Question: at which strain along [100] under uniaxial stress does the mean nearest-neighbour distance of IrWO4 (I4_1md) reach 1.9653 Å, within 0.0005 Å? I answer it with PBEsol calculations in VASP 6.6.1. My calculations are restricted to -1.6, -0.8, 0, +0.8 and +1.6 %, so the answer has to come from those runs.

At -1.6 % the first run gives 1.9572 Å. The value so far is too low. Since stretching a crystal usually moves its atoms apart, I moved to -0.8 %, which gives 1.9601 Å. Drawing a straight line through the last two results, I expect the target near +0.63 %. I run the closest setting, +0.8 %, and get 1.9651 Å. Close enough to 1.9653 Å. I stop the search after three runs.